## Locating a target density within crystals that contain gold

Objective: identify which of 13 crystals that contain gold has a density of 6.564 g/cm³, within 0.300 g/cm³. The density is calculated for one candidate at a time with r2SCAN in VASP 6.6.1. The mean atomic mass of each candidate is already known and is listed below.

```
candidate          mean atomic mass (u)
Cu3Au3Sn2 (Amm2)                    127
YTi2AuO6 (Pmn2_1)                    48
Sc4Cu3Au (Im-3m)                     71
NiAuSn2 (P3m1)                      123
NaAuC2N2 (R-3)                       45
V3Au2TeS6 (P-62m)                    72
TiAu (CsCl type)                    122
GaAuTe2 (P-3m1)                     130
InAuO (P4_222)                      109
InNi3Au3Sn (Pmm2)                   125
MgAu2 (I4/mmm)                      139
AuPt2 (C2/c)                        196
Mg2AuGe (F-43m)                      80
```

In earlier results for crystals that contain gold, crystals with a higher mean atomic mass mostly also had a higher density, and this is used to direct the search.

Starting with InNi3Au3Sn, the calculation yields a density of 12.115 g/cm³.

The value is too high. V3Au2TeS6, with its lower mean atomic mass of 72 u, is calculated next and yields 6.886 g/cm³.

Linear estimate: target at mean atomic mass ≈ 69 u. Nearest remaining candidate: Sc4Cu3Au, mean atomic mass 71 u. Result: 6.646 g/cm³.

This crystal meets the criterion, which concludes the search.